The target is a density of 6.771 g/cm³ for La2O3 (P-3m1), with a tolerance of 0.007 g/cm³. The setting varied is the biaxial strain in the (0001) plane. Each run uses PBEsol in VASP 6.6.1. Calculations are available only at -1.6, -0.8, 0, +0.8 and +1.6 %.

The search starts at 0 %. The result is 6.789 g/cm³. A result that is too high calls for a change of setting. The change is chosen because stretching a crystal usually lowers its density. +1.6 % is taken next. It yields 6.717 g/cm³.

The results at 0 % and +1.6 % bracket the target. A run at +0.8 % lies between them. It yields 6.752 g/cm³. The search ends without a match. The results for the adjacent settings 0 % and +0.8 % bracket the target of 6.771 g/cm³. Both miss the tolerance. The nearer result is 6.789 g/cm³, from 0 %. A straight line between them crosses the target at about +0.39 %.